Calculations with LDA in VASP 6.6.1 were run on one candidate at a time to find which of 11 crystals that contain carbon had a minimum direct gap of 2.76 eV, within 0.10 eV.

Each candidate is listed below with its mean atomic mass, which was known before the search.

| candidate | structure | mean atomic mass (u) |
|---|---|---|
| SiC7 | P-43m | 14.0 |
| Al2CS | R3m | 24.5 |
| Si5Ge2SnC4 | R3 | 37.7 |
| RbZnCO3F | P-6m2 | 32.8 |
| Ga2CS | P3m1 | 45.9 |
| Fe3RuC4 | R3 | 39.6 |
| MgCN2 | P6_3/mmc | 16.1 |
| Si7C | I-42m | 26.1 |
| TiSiC2 | P6_3mc | 25.0 |
| TiSiC2 | P-4m2 | 25.0 |
| TiSiC2 | P3m1 | 25.0 |

The choice was guided by earlier results for crystals that contain carbon: in most of them, a higher mean atomic mass came with a smaller minimum direct gap. The first calculation, for TiSiC2 (P-4m2), gave 0.21 eV. The result was below the target, so the next candidate had a lower mean atomic mass. This was SiC7 (14.0 u), which gave 2.82 eV. This crystal was within the tolerance of the target, and the search ended after two runs.